Search over strain along [110] under uniaxial stress for a set uniaxial stress of In3CuAs2Se2 (P-4m2)

At what strain along [110] under uniaxial stress does the uniaxial stress of In3CuAs2Se2 (P-4m2) reach -0.797 GPa, within 0.100 GPa? To be settled by PBEsol calculations in VASP 6.6.1. We are restricted to -3, -1.5, +1.5 and +3 %. Any other setting cannot be run.

First run at +3 %: 1.294 GPa. The result is too high, and more stretching needs more tensile stress. Moved to +1.5 % accordingly, which gives 0.605 GPa.

From a linear estimate the target lies at about -1.6 %. The run at -1.5 %, as near as is available, gives -0.571 GPa. The change was in the right direction but too small. Continued to -3 %, which gives -1.123 GPa. Between -3 % and -1.5 % there is no further setting, and the target of -0.797 GPa sits between them. Neither result is within tolerance. Nearest: -1.5 %, giving -0.571 GPa. Interpolating linearly gives about -2.1 %.